We want the strain along [1-100] under uniaxial stress that brings the uniaxial stress of NbN (NiAs type) to -7.67 GPa, to within 0.80 GPa. Calculations with r2SCAN in the unnamed code are used to find it. Calculations are available only at the following settings: -1.5, -0.75, +0.75 and +1.5 %.

The search begins with a run at +0.75 %, which gives 3.86 GPa.

The next run uses -1.5 %. It was chosen because the value so far is too high and because more stretching needs more tensile stress. The result is -7.94 GPa.

This meets the target within the tolerance, and the search is complete after two runs.